# Finding the pressure that gives MnGaPd2 (Heusler) the right maximum atomic spin moment

The aim here is to find the pressure at which the maximum atomic spin moment of MnGaPd2 (Heusler) reaches 3.699 μB, within 0.008 μB. Calculations with optB86b-vdW in VASP 6.6.1 provide the answer. Runs are available at 0, 5, 10 and 20 GPa and at no other settings.

The search begins at 0 GPa, where the result is 3.743 μB. The search began at the edge of the range, where the result turned out too high. That narrowed the options to settings on one side only, and the following run, with 5 GPa, gives 3.698 μB.

The result sits close enough to the target to count as a hit, and the search finishes after two runs. Judging by interpolation between the runs, exactly 3.699 μB lies at around 4.89 GPa.